## Biaxial strain in the (111) plane required for a target in-plane stress in HfS2 (Fd-3m)

For HfS2 (Fd-3m), the biaxial strain in the (111) plane that gives an in-plane stress of −1.79 GPa within 0.20 GPa is determined with PBE, using VASP 6.6.1. Only the settings -2, -1, +1 and +2 % are available for runs.

A first run is made at +1 % and gives 1.01 GPa. The value obtained so far is too high. Since more stretching needs more tensile stress, −2 % was run next, and −2.29 GPa was obtained.

The target lies between the results at −2 % and +1 %, so −1 % is run next. It gives −1.09 GPa. Between the adjacent settings −2 % and −1 % the result passes −1.79 GPa, but neither run is within the tolerance. The search therefore ends with no setting found. −2.29 GPa, for −2 %, is the closest value, and a straight line between the two results reaches −1.79 GPa at about −1.6 %.